Objective: a work function of 5.570 eV ± 0.004 eV for LiC6 (P6/mmm), reached by adjusting the thickness of a film with (10-10) faces. Method: PBEsol, run in VASP. The search is confined to 3.7, 7.5, 11.2 and 14.9 Å, since runs are possible at these settings only.

The initial calculation is made at 3.7 Å and returns 6.237 eV.

With 7.5 Å, the next run gives 5.572 eV. This follows from the first run, which used the outermost setting and returned a value that was too high, so only one side of the range was left to search. The search ends here, since the result is close enough to the target. Total: two runs.